Matching a target minimum direct gap within crystals that contain scandium

Task: among 10 crystals that contain scandium, find one with a minimum direct gap of 0.57 eV, within 0.02 eV. I compute one candidate at a time, using rVV10 in VASP.

Earlier calculations give the formation energy of each candidate:

```
candidate,structure,formation energy (eV/atom)
ScAl3N4,P-43m,-1.489
ScAl2In2N5,R3m,-0.829
ScBiSb2Te6,Cm,-0.397
Sc2PbTe4,R-3m,-0.896
ScSiTe3,P-31m,-0.634
Sc2Ge2Se5,P-3m1,-1.001
ScSiSe3,P-31m,-1.010
Sc2Ge2Te5,P-3m1,-0.661
ScInGeS4,R3m,-1.028
ScGe2SbTe5,P3m1,-0.399
```

I rely on a trend seen in earlier results for crystals that contain scandium: a higher formation energy usually means a smaller minimum direct gap.

First candidate: ScAl3N4. Result: 3.70 eV. Too high. Moving to a higher formation energy, the next choice is ScBiSb2Te6 (-0.397 eV/atom), which yields 0.56 eV. This crystal meets the target. Done after two runs.